Finding the biaxial strain in the (010) plane that gives NbNi3 (Pmmn) a chosen volume per atom

Let's find the biaxial strain in the (010) plane at which the volume per atom of NbNi3 (Pmmn) hits 12.285 Å³, within 0.040 Å³. We use SIESTA 5.4.2 with vdW-DF-cx for each run. Keep in mind that runs are possible only at -1.2, 0, +1.2 and +2.4 %, and at no other setting.

First we try 0 %. The result is 12.000 Å³.

The result is too low. It helps to recall that stretching a crystal usually gives it more volume. Following that, we try +1.2 %, which gives 12.175 Å³.

A straight line through the two most recent points crosses the target at about +2.0 %. Running at the nearest setting, +2.4 %, gives 12.363 Å³.

There is no setting left to try. Between +1.2 % and +2.4 %, which are neighbours, the result passes 12.285 Å³, but both runs fall outside the tolerance. We report +2.4 % as the closest, with 12.363 Å³, and note that a straight line between the two results gives about +1.9 %.

The table below lists every run from this section, in the order we ran them.

| strain (%) | volume per atom (Å³) |
|---|---|
| 0 | 12.000 |
| 1.2 | 12.175 |
| 2.4 | 12.363 |